Search for the biaxial strain in the (0001) plane that yields a specified minimum direct gap in Sc2GaN3 (P-3m1)

Runs at different values of the biaxial strain in the (0001) plane were performed with PBEsol in VASP 6.6.1 in order to bring the minimum direct gap of Sc2GaN3 (P-3m1) to 1.89 eV, within 0.01 eV. The set of settings for which runs are possible is limited to -1, -0.5, 0, +0.5 and +1 %.

The first calculation, at 0 %, gives 1.94 eV.

This value is too high. Since a single run does not show in which direction the setting must be changed, a second calculation is performed at +0.5 %, which gives 1.96 eV.

A straight line through the last two results reaches the target at about -1.25 %. The nearest available setting, -1 %, gives 1.85 eV.

Assuming a linear dependence between the last two points, the target would be reached at about -0.45 %. At -0.5 %, the nearest setting available, 1.89 eV is obtained.

This is within the tolerance of the target, 1.89 eV, and the search was ended after four runs.